# Finding the biaxial strain in the (001) plane that gives SrNi2As2 (I4/mmm) the wanted density

I want to know at which biaxial strain in the (001) plane the density of SrNi2As2 (I4/mmm) comes to 6.484 g/cm³, within 0.004 g/cm³. To find out, I run PET-MAD-S 1.6 calculations in UPET 0.3.1. The settings at which I am able to carry out runs are 0, +1, +2 and +3 %.

I begin at 0 %, which gives 6.522 g/cm³.

My result is too high at this point. Since stretching a crystal usually lowers its density, the next setting should be +1 %. It gives 6.484 g/cm³. That meets the tolerance, and the search is complete.